**Matching a target electron affinity within a set of films with (11-20) faces**

Out of 8 films with (11-20) faces, which one has an electron affinity of 4.20 eV, to within 0.01 eV? I calculated the candidates one by one with WC in PySCF 2.15.1. Before these calculations, the structures had been relaxed with a different method, PBEsol.

The table below lists the band gap of each candidate, as known from earlier calculations.

| candidate | crystal structure | film | band gap (eV) |
|---|---|---|---|
| Al2AsP(11-20) | R3m | 3.9 Å | 2.08 |
| Ge5Te2Se2S(11-20) | R3m | 8.0 Å | 0.58 |
| Pb2TeS(11-20) | R-3m | 4.4 Å | 1.42 |
| Al2SbP(11-20) | R3m | 4.1 Å | 1.83 |
| AlInAsP(11-20) | P3m1 | 6.1 Å | 1.04 |
| GeSnTeSe(11-20) | R3m | 8.4 Å | 0.59 |
| CdPbTe2(11-20) | R-3m | 8.8 Å | 0.47 |
| AlP(11-20) | wurtzite | 7.7 Å | 1.84 |

To choose the next candidate, it helps that for films with (11-20) faces a larger band gap has mostly gone with a smaller electron affinity in earlier results. For the first calculation I took Pb2TeS(11-20). The result is 3.33 eV. That is too low, so the next candidate should have a smaller band gap: CdPbTe2(11-20), with 0.47 eV. It gives 4.20 eV. That is within tolerance, so this crystal is the answer to the search.